The bulk modulus of crystals that contain barium and the choice of one crystal to match a target

Using MACE-MPA-0 in MACE, we calculated the bulk modulus of one candidate at a time, looking among 15 crystals that contain barium for a value of 26 GPa within 5 GPa.

Earlier calculations had given the formation energy for every candidate. These values are collected in the following table.

```
candidate      structure  formation energy (eV/atom)
Ba3Hf2TaO9        P4/mmm                      -3.357
Ba2TaAlO6          Fm-3m                      -3.135
BaSrCuO3            C2/m                      -2.129
BaSrHf2O6          Fm-3m                      -3.522
Ba2TiTaO6          Fm-3m                      -3.165
BaCa2Bi2          Cmc2_1                      -0.911
Ba2TiNbO6         P4/mmm                      -3.078
BaTe           rock salt                      -1.814
BaSn2PbO6           Amm2                      -1.927
BaSr5O6            P-62m                      -2.738
Ba2Sc4ZrHfO12         Pm                      -3.407
BaLi5             P6/mmm                       0.020
Ba4SiGe3O12           P1                      -2.606
Ba2HfRuO6          Fm-3m                      -2.716
BaSrBi5Sb         P4/mmm                      -0.465
```

Earlier data on crystals that contain barium showed a higher formation energy mostly paired with a lower bulk modulus. The next candidate was chosen with this in mind. A first run was made for Ba4SiGe3O12, giving 49 GPa. Since the last result was too high, a candidate with a higher formation energy was taken. For BaSrCuO3 (-2.129 eV/atom), 88 GPa was obtained. Against expectation, BaSrCuO3 took the result further from the target. This showed that more than formation energy was involved, and the search continued. Being too high, the result led to the choice of BaCa2Bi2, a crystal with a higher formation energy of -0.911 eV/atom, which yielded 28 GPa. The result was within the tolerance of the target, which identified this crystal as the one sought.